# Transverse strain of Si2GeC (Cm) as a function of strain along [100] under uniaxial stress

The aim is to find the strain along [100] under uniaxial stress at which Si2GeC (Cm) has a transverse strain of 0.639 %, within 0.070 %. The transverse strain is calculated with LDA in CP2K 2026.2. The available settings are limited to -2.4, -1.2, +1.2 and +2.4 %.

We start at -1.2 %, which gives 0.315 %.

The value so far is too low. Since a crystal that is stretched in one direction usually shrinks across it, the next setting is -2.4 %, which gives 0.630 %. With this result inside the tolerance, the search is complete after two runs.